## Films that contain titanium: a search by density of states near the Fermi level

Goal: a density of states near the Fermi level of 0.43 states/eV per atom, within 0.03 states/eV per atom. Candidates: 14 films that contain titanium. Method: PBEsol in VASP, one candidate per run. Each candidate has a known mean nearest-neighbour distance from earlier calculations. See the table.

| candidate | crystal structure | film | mean nearest-neighbour distance (Å) |
|---|---|---|---|
| TiMoSi2(100) | Imm2 | 9.2 Å | 2.513 |
| TiVFe2(110) | P4/mmm | 6.1 Å | 2.400 |
| TiAl2Co2(110) | I4mm | 6.0 Å | 2.407 |
| TiTaC2(001) | – | 9 Å, Ti at the surface | 2.119 |
| TiCuRuW(110) | P4mm | 4.4 Å | 2.551 |
| ZrTiN2(010) | Pmmn | 8.8 Å | 2.110 |
| TiPtSi2(100) | Pmn2_1 | 6.0 Å | 2.487 |
| TiAlN2(11-20) | P3m1 | 7.9 Å | 1.872 |
| Ti2AlGa(110) | Pmmm | 9.2 Å | 2.742 |
| TiAl2Ni2(0001) | – | 10 Å, Ti at the surface | 2.404 |
| Ti3Sn2Sb2(100) | C2/m | 13.1 Å | 2.755 |
| TiWN2(10-10) | P-3m1 | 9.8 Å | 2.037 |
| TiAu2(001) | – | 13 Å, Au at the surface | 2.775 |
| TiCoSi(100) | Pnma | 12.1 Å | 2.327 |

Among films that contain titanium, earlier results link mean nearest-neighbour distance and density of states near the Fermi level. A larger mean nearest-neighbour distance mostly means a higher density of states near the Fermi level. We pick candidates on that basis.

The calculation for Ti2AlGa(110) comes first. It gives a density of states near the Fermi level of 1.11 states/eV per atom.

The result is above the target. We pick a crystal with a smaller mean nearest-neighbour distance. This is ZrTiN2(010), at 2.110 Å. It gives 0.42 states/eV per atom.

This is the crystal we were looking for.